## Matching a target mean nearest-neighbour distance within crystals that contain oxygen

Question: which of the 12 crystals that contain oxygen reaches a mean nearest-neighbour distance of 2.0841 Å, within 0.0100 Å? It is answered by calculating one candidate at a time with B1WC in VASP 6.6.1. Each candidate's mean atomic mass is listed here:

| candidate | structure | mean atomic mass (u) |
|---|---|---|
| Ba2TaAlO6 | Fm-3m | 58 |
| ZnO | wurtzite | 41 |
| ZnCdSn2O6 | R3 | 51 |
| ZnSnO3 | R3c | 46 |
| CdSnO3 | R3c | 56 |
| MgTiO3 | R-3 | 24 |
| BaSnO3 | cubic perovskite | 61 |
| ZnCdO2 | Cm | 52 |
| AlAgO2 | R-3m | 42 |
| AlGaO3 | R3c | 29 |
| ScAlGa2O6 | R3 | 31 |
| Ba2TaGaO6 | Fm-3m | 62 |

Since earlier results for crystals that contain oxygen mostly pair a higher mean atomic mass with a larger mean nearest-neighbour distance, this trend directs the search.

The first candidate is MgTiO3, with a mean nearest-neighbour distance of 1.8926 Å.

Too low. Next is ZnSnO3, chosen for its higher mean atomic mass of 46 u, and it gives 1.9978 Å.

Since the value is too low, the search moves to a higher mean atomic mass. The choice is CdSnO3 (56 u), which gives 2.0723 Å.

From the last two results, a linear estimate points to a mean atomic mass of about 58 u. Of the remaining crystals, Ba2TaAlO6, at 58 u, is nearest. It gives 2.1291 Å.

Result: no crystal found. From the results so far and the rule that guided the search, the wanted crystal should have a mean atomic mass between 56 u and 58 u, yet none of the untried candidates falls in that range. The closest result was that of CdSnO3, with 2.0723 Å.